At what biaxial strain in the (001) plane is the density of BaNiSnTe4 (I-4) equal to 6.13 g/cm³, within 0.01 g/cm³? PBE calculations in VASP give the answer. The available settings are -0.75, 0, +0.75 and +1.5 %, and no others can be run.

Starting at +1.5 % gives 5.98 g/cm³. 0 % comes next, because stretching a crystal usually lowers its density and the value so far is too low. It gives 6.08 g/cm³. A straight line through the two latest runs points to about −0.75 %. The run at −0.75 %, closest to it, gives 6.13 g/cm³. That result is close enough to 6.13 g/cm³. The search stops after three runs.

The table below lists all runs in the order they were made.

```
strain (%),density (g/cm³)
1.5,5.98
0,6.08
-0.75,6.13
```